We want to find the share of Sc replaced by In that brings the mean nearest-neighbour distance of CuScO2 (R-3m) to 1.915 Å, give or take 0.002 Å, using MACE-MPA-0+D3(BJ) in MACE 0.3.16. Runs can be done at 0, 33.3, 66.7 and 100 %, but not at any setting in between or beyond.

We start at 100 % and get 1.936 Å. The value from the first run, taken at one end of the settings, is too high. Settings on one side are all that is left to try. Next comes 33.3 %, giving 1.915 Å. This result is close enough, so no further runs are needed.